We seek, among 12 crystals that contain indium, one whose mean nearest-neighbour distance is 1.998 Å within 0.030 Å, calculating the mean nearest-neighbour distance of one candidate at a time with SevenNet-l3i5+D3(BJ) in SevenNet 0.13.0. The mean atomic mass of each candidate is already known:

| candidate | mean atomic mass (u) |
|---|---|
| ScGaInN3 (Pm) | 45.25 |
| AlInAs2 (Pmn2_1) | 72.91 |
| ScInCu2O4 (C2/m) | 43.86 |
| InP (zinc blende) | 72.90 |
| Y2ScInF12 (I-42m) | 35.35 |
| ScInTe3 (Cm) | 108.52 |
| Al4GaIn3N8 (Cm) | 39.64 |
| AlGaIn2S6 (R3) | 51.87 |
| AlInCu2Se4 (I-4) | 73.10 |
| MgIn2Te4 (I-4) | 109.19 |
| GaInO3 (R3c) | 46.51 |
| AlInO3 (R3m) | 37.96 |

Among crystals that contain indium, a higher mean atomic mass has mostly gone with a larger mean nearest-neighbour distance in earlier results. The choice of candidate follows this trend.

1. For MgIn2Te4, the first candidate, the mean nearest-neighbour distance is 2.807 Å.
2. Too high. Next candidate, lower in mean atomic mass: GaInO3 (46.51 u), with 1.989 Å.

This crystal is the one sought, and the search ends.